## Solution: choosing the pressure that gives NaTi2BiO6 (P4mm) its wanted lattice parameter c

Question: which pressure gives NaTi2BiO6 (P4mm) a lattice parameter c of 3.9467 Å, within 0.0070 Å? It is answered by runs with LDA in VASP. At settings other than 0, 2, 4 and 8 GPa, no runs are possible.

To begin, 2 GPa is tried, giving 3.9794 Å. Here the value is too high. It is known that pressure usually shortens the lattice parameters, so 4 GPa is chosen next. The run gives 3.9423 Å. Here the result meets the target of 3.9467 Å within the tolerance, and the search is finished.